# Searching crystals that contain indium for a wanted elastic constant C12

Which of 10 crystals that contain indium has an elastic constant C12 of 120.0 GPa, within 4.0 GPa? The elastic constant C12 is calculated with SevenNet-l3i5+D3(BJ) in SevenNet 0.13.0, one candidate at a time. Earlier calculations give the formation energy of each candidate, listed in the table below.

| candidate | structure | formation energy (eV/atom) |
|---|---|---|
| AlInCu2O4 | P-3m1 | -1.5273 |
| InCu2BSe4 | I-4 | -0.2327 |
| Zn3In2Te6 | P3m1 | -0.2973 |
| YSc2In2N5 | R3m | -1.1534 |
| RbInH8N4 | P4/n | -0.3407 |
| GaInTe2 | P-6m2 | -0.2868 |
| GaInSe2 | P6_3mc | -0.4938 |
| GaIn5Se5S | P3m1 | -0.5047 |
| YInO3 | R32 | -2.5947 |
| Sc4InN5 | I4/mmm | -1.6516 |

Among crystals that contain indium, earlier results show that a higher formation energy mostly goes with a lower elastic constant C12. We use this to choose the next candidate.

As a first candidate, RbInH8N4 gives 5.5 GPa. Too low. A lower formation energy is needed, so YInO3 (-2.5947 eV/atom) is next, giving 132.4 GPa. Too high. A higher formation energy is needed, so AlInCu2O4 (-1.5273 eV/atom) is next, giving 91.9 GPa. The result is too low, so the search moves to a lower formation energy. For Sc4InN5, with -1.6516 eV/atom, the value is 116.8 GPa. This crystal matches the target of 120.0 GPa within the tolerance, so it is the one we were looking for.